The aim is to find the biaxial strain in its plane at which the film height of LaBiS2O (single layer) reaches 10.67 Å, within 0.03 Å. Calculations with PBE in VASP 6.6.1 are used to answer this. Calculations are available only at the settings 0, +1, +2 and +3 %.

The search begins at 0 %, where the result is 11.20 Å. First run: extreme setting, value too high. Only the settings on one side remain, so +2 % comes next. Result: 10.86 Å. From the last two runs, a linear estimate puts the target at roughly +3.1 %. At +3 %, the nearest setting available, the result is 10.67 Å. That result is within the tolerance, and the search is complete after three runs.